Using PBEsol in Quantum ESPRESSO 7.5, we will search for the pressure at which the volume per atom of Sr2HfSnO6 (P4/m) comes to 12.533 Å³, allowing a deviation of 0.040 Å³. For this question, the allowed settings are 0, 4, 8 and 12 GPa. A run at any other setting is not possible.

Starting at 0 GPa, the result is 13.399 Å³.

So far the value is too high. Since pressure lowers the volume per atom, the next setting should lie on the side this points to, so we try 8 GPa. It gives 12.798 Å³.

Next, we draw a straight line through the last two points. It meets the target near 11.5 GPa, so we run at 12 GPa, the closest setting, and get 12.546 Å³.

We are now within the tolerance, which ends the search after three runs.